At what biaxial strain in the (0001) plane does the volume per atom of Al4InAs2P3 (R3m) reach 23.214 Å³, within 0.040 Å³? Calculations with PBE in VASP were used to find out. Calculations are available only at the following settings: 0, +0.8, +1.6 and +2.4 %.

The search begins at 0 %, which gives 22.966 Å³. The value so far is too low. Since stretching a crystal usually gives it more volume, the next setting to try is +0.8 %, which gives 23.241 Å³. That meets the target within the tolerance, which ends the search after two runs. Interpolation between the runs gives about +0.721 % as the setting for exactly 23.214 Å³.